We seek the pressure for which the lattice parameter a of GaAlP2 (P3m1) equals 3.832 Å within 0.001 Å. The calculations are done with PBEsol using VASP. Calculations could be carried out at 0, 0.5, 1 and 2 GPa and at no other settings.

At 0.5 GPa, the calculation yields 3.839 Å. The result so far is too high. It is known that pressure usually shortens the lattice parameters. The next run therefore uses 2 GPa. It gives 3.818 Å. Fitting a straight line to the last two runs points to about 1.00 GPa. We take 1 GPa as the nearest option. The result is 3.832 Å. The tolerance is met, and the search stops after three runs.